The question to be answered is which of 13 crystals of space group R3m has a bulk modulus of 73 GPa, within 1 GPa. The bulk modulus is calculated for one candidate at a time with Stillinger-Weber in LAMMPS.

Earlier calculations give the volume per atom of the candidates, which is tabulated below.

```
candidate     volume per atom (Å³)
Hg2SeS                       26.57
Hg2TeSe                      30.84
Zn3CdSe2S2                   22.46
Cd5Hg2TeS6                   26.07
Cd4HgTe5                     33.92
Cd5TeSeS3                    27.04
Cd2Hg6Te6SeS                 31.82
ZnCd7Te4S4                   28.20
Zn3CdTe3Se                   28.22
Hg5SeS4                      25.69
Zn4TeSeS2                    22.92
Zn5SeS4                      20.43
Cd2SeS                       26.23
```

The selection is guided by earlier results for crystals of space group R3m, in which a larger volume per atom mostly accompanies a lower bulk modulus. The search is begun with Cd2SeS, for which 57 GPa is obtained. This is too low, so a crystal with a smaller volume per atom is taken next: Zn3CdSe2S2, whose volume per atom is 22.46 Å³. It gives 73 GPa. The crystal sought has thus been found, after two runs.